Candidates: 15 crystals of space group Imma. Target: a density of 12.20 g/cm³, within 0.30 g/cm³. Method PBEsol, code unnamed, one candidate per run.

The following table gives the known mean atomic mass of every candidate.

```
candidate  mean atomic mass (u)
VMoN                       53.6
MgZnGeS4                   41.5
VO2                        27.6
NbCoAg                     86.6
Ge2SiN4                    32.8
CaRuO3                     37.8
YCoNi                      68.8
TeSe                      103.3
RbNbWO6                    50.9
NaNbWO6                    44.0
TiMnCo                     53.9
TiCoIr                     99.7
KNbWO6                     45.8
ZrSi2N4                    29.1
Ca3SiSe                    45.5
```

The choice follows a trend seen in earlier results for crystals of space group Imma: where the mean atomic mass is higher, the density is mostly higher.

1. For ZrSi2N4, the first candidate, the density comes out as 4.78 g/cm³.
2. The value is below the target, so TiCoIr comes next. Its mean atomic mass, 99.7 u, is higher, and its result is 12.19 g/cm³.

It matches the target of 12.20 g/cm³. Search complete after two runs.